Y2Ge2O7 (Fd-3m): determination of the strain along [111] under uniaxial stress required for a specified minimum direct gap

The task is to find the strain along [111] under uniaxial stress at which the minimum direct gap of Y2Ge2O7 (Fd-3m) reaches 3.39 eV, to within 0.01 eV. Calculations with PW91 in SIESTA 5.4.2 are used to answer it. Relaxed structures from r2SCAN served as the starting point for these calculations. The settings that can be calculated are -1.2, 0, +1.2 and +2.4 %. Values in between cannot be run.

We began at +2.4 %, which gives 3.30 eV.

The first result, taken at the end of the range, falls short of the target. That leaves settings on one side only, and +1.2 % is tried next, giving 3.38 eV. The result is within tolerance of the target of 3.39 eV, and the search closes here.